This search looks for the share of Pb replaced by Sn at which the volume per atom of PbSe (rock salt) hits 27.048 Å³ to within 0.080 Å³, using LDA as implemented in CP2K. Runs are possible only at 0, 25, 50, 75 and 100 %.

The first run, at 50 %, gives 26.268 Å³.

That is too low, and a single run does not tell us which way to go, so we make a second run at 100 %. It gives 25.524 Å³.

Wrong direction. So we turn around and try 0 %, which gives 27.054 Å³.

That is close enough to 27.048 Å³ to count, so the search ends after three runs.

Interpolation between our runs puts the exact value of 27.048 Å³ at roughly 0.4 %.

For reference, here are all the runs from this entry, in the order they were done.

<table>
<tr><th>share replaced (%)</th><th>volume per atom (Å³)</th></tr>
<tr><td>50</td><td>26.268</td></tr>
<tr><td>100</td><td>25.524</td></tr>
<tr><td>0</td><td>27.054</td></tr>
</table>